The question addressed here is which biaxial strain in the (001) plane gives W2Mo2Te7Se (Pm) a mean nearest-neighbour distance of 2.693 Å, with a tolerance of 0.001 Å. The answer is obtained from PBE+D3(BJ) calculations in the unnamed plane-wave code. Runs can be carried out at -2, -1, 0, +1 and +2 % only.

An initial calculation at 0 % yields 2.690 Å. With the value too low, the relation that stretching a crystal usually moves its atoms apart determines the side on which to continue. The run at +1 % returns 2.693 Å. This result is within the tolerance, and the search ends after two runs.